At which biaxial strain in its plane does the film height of Bi2Te3 (single layer) equal 7.457 Å, within 0.009 Å? Calculations with PBE in GPAW 26.7.0 settle it. Settings are fixed in advance. They are 0, +0.75, +1.5 and +2.25 %, and runs are possible at these only.

First run: at +0.75 %, the value is 7.513 Å.

That is too high. The direction is not yet known. A second run goes at +2.25 %. It gives 7.395 Å.

A straight line through the last two runs reaches the target at about +1.46 %. The nearest available setting is +1.5 %. It gives 7.454 Å.

The result meets the target of 7.457 Å within the tolerance. The search stops after three runs.